Using PBE in GPAW, we search for the biaxial strain in the (10-10) plane that gives Zn2GeSnO6 (R3) a density of 6.456 g/cm³, within a tolerance of 0.020 g/cm³. Only the settings -3, -1.5, 0, +1.5 and +3 % can actually be computed here.

We start at +1.5 % and get 6.324 g/cm³.

So far the result is too low. We know that stretching a crystal usually lowers its density. That points us to 0 %, and this run gives 6.442 g/cm³. This lands close enough to 6.456 g/cm³, and we stop.